### Which of the crystals that contain lead reaches the wanted minimum direct gap

Among 16 crystals that contain lead, the one with a minimum direct gap of 0.96 eV, within 0.10 eV, was sought by calculating one candidate after another with rev-vdW-DF2 in VASP 6.6.1. The geometries were taken from an earlier relaxation with PBE. Each candidate's mean atomic mass, available before the search, appears in the table below.

```
candidate,structure,mean atomic mass (u)
HfTiPb2O6,P4mm,73.7
TiSnPb2O6,P4mm,67.7
CdPbSeS,R3m,107.7
Cs2PbO3,Cmc2_1,86.8
ZrTiPb2O6,P4mm,64.9
Rb2PbO3,Cmc2_1,71.0
SrTi2PbO6,P4/mmm,48.7
CaTi2PbO6,P4/mmm,43.9
Cs4SnPbSe6,Cm,110.9
Pb2SeS,R-3m,131.4
Li2MgPbP2O8,P-3,31.1
CaZr2PbO6,P4/mmm,52.6
MgZnPbS3,Imm2,65.5
Sr2SnPbO6,C2/m,59.7
Hg2Pb2SeS3,R3m,123.8
SnPb6Se7,I4/mmm,136.8
```

Earlier results for crystals that contain lead show that those with a higher mean atomic mass mostly have a smaller minimum direct gap, and this guided the choice of candidates.

Starting with CaTi2PbO6, the calculation yields 2.01 eV.

The value is too high, which points to a crystal with a higher mean atomic mass, and HfTiPb2O6, whose mean atomic mass is 73.7 u, yields 2.83 eV.

The result for HfTiPb2O6 moved away from the target, against the rule of thumb, so the mean atomic mass is evidently not all that counts. The search goes on. Being too high, the result leads to Pb2SeS, a candidate with a higher mean atomic mass of 131.4 u. Its calculation gives 0.42 eV.

Drawing a straight line through the last two points gives a mean atomic mass of roughly 118.5 u for the target, and the nearest remaining candidate, Hg2Pb2SeS3 (123.8 u), yields 0.66 eV.

From a straight line through the last two results, the target should lie at a mean atomic mass of about 114.3 u. Among the remaining crystals, Cs4SnPbSe6, at 110.9 u, is closest and gives 1.00 eV.

This crystal meets the target within the tolerance and ends the search.